### The biaxial strain in the (001) plane that gives ZrTiPb2O6 (Amm2) a chosen density

The question here is at which biaxial strain in the (001) plane the density of ZrTiPb2O6 (Amm2) reaches 7.273 g/cm³, within 0.010 g/cm³. It is answered with PBE calculations in VASP. Calculations for this entry are available only at -2.25, -1.5, -0.75 and 0 %.

Starting at 0 %, the calculation gives 7.515 g/cm³.
Too high at the extreme setting, so the next run moves inward. At −1.5 % the result is 7.359 g/cm³.
By a linear estimate from the last two runs, the target should lie near −2.33 %. Using the closest available setting, −2.25 %, gives 7.276 g/cm³.
The value is close enough to the target of 7.273 g/cm³, which ends the search after three runs.